## Searching crystals of space group P-3m1 for a given minimum direct gap

The goal: among 10 crystals of space group P-3m1, find a minimum direct gap of 0.4 eV. Within 0.1 eV is fine. The minimum direct gap comes from PBE, run in GPAW, candidate by candidate. The structures weren't relaxed with the same method. That was done beforehand with PBE+D3(BJ). What we know going in is the mean atomic mass of every candidate:

| candidate | mean atomic mass (u) |
|---|---|
| W2Se3S | 106.11 |
| MoTeSe | 100.84 |
| CaLi2ZrO4 | 26.15 |
| HfTiS4 | 59.10 |
| WTeS | 114.50 |
| ZrSnS4 | 56.36 |
| GaInSeS | 73.89 |
| WTeSe | 130.14 |
| NiO2 | 30.23 |
| ZrHf2Se6 | 102.45 |

Earlier results on crystals of space group P-3m1 tell us something. Mean atomic masses and minimum direct gaps mostly rise together there. A higher mean atomic mass points to a larger minimum direct gap. That guides the search. Start with WTeSe. It comes out at 1.4 eV. Above target. Next is ZrSnS4, whose mean atomic mass is lower, at 56.36 u. We get 1.4 eV. That's above the target. We go for a lower mean atomic mass: CaLi2ZrO4, with 26.15 u. Result: 0.5 eV. Good. This is the crystal we wanted.